## Finding the pressure that gives SiGe (zinc blende) a chosen bulk modulus

For SiGe (zinc blende), we search for the pressure that gives a bulk modulus of 84 GPa, within 1 GPa, using PBEsol as implemented in Quantum ESPRESSO. We compute this quantity only at 0, 1.5, 3, 4.5 and 6 GPa.

We start at 0 GPa and obtain 81 GPa. Because the first run sits at an extreme setting and its value falls short of the target, every remaining candidate lies on one side. The next run uses 3 GPa and yields 94 GPa. The runs at 0 GPa and 3 GPa enclose the target. A run at 1.5 GPa, in between, gives 88 GPa. The neighbouring settings 0 GPa and 1.5 GPa bracket the target of 84 GPa, yet both results lie outside the tolerance. Setting 0 GPa comes closest at 81 GPa. Linear interpolation between the two places the target near 0.6 GPa.

The runs appear below in the sequence in which we performed them.

| pressure (GPa) | bulk modulus (GPa) |
|---|---|
| 0 | 81 |
| 3 | 94 |
| 1.5 | 88 |